For NbFePb2O6 (P4/mmm), the strain along [001] under uniaxial stress is varied until the calculated maximum atomic spin moment equals 2.88 μB within 0.02 μB. All runs use PBEsol in VASP 6.6.1. Calculations are available only at the following settings: -0.8, 0, +0.8 and +1.6 %.

The starting point is 0 %. The result there is 2.94 μB. Since the result exceeds the target and the direction is not yet known, a further run is made at +1.6 %, giving 3.21 μB. The previous change moved away from the target. A run on the other side, at -0.8 %, gives 2.88 μB. This satisfies the tolerance, and the search is concluded.

The table below lists each run described above, in the order performed.

| strain (%) | max. spin moment of an atom (μB) |
|---|---|
| 0 | 2.94 |
| 1.6 | 3.21 |
| -0.8 | 2.88 |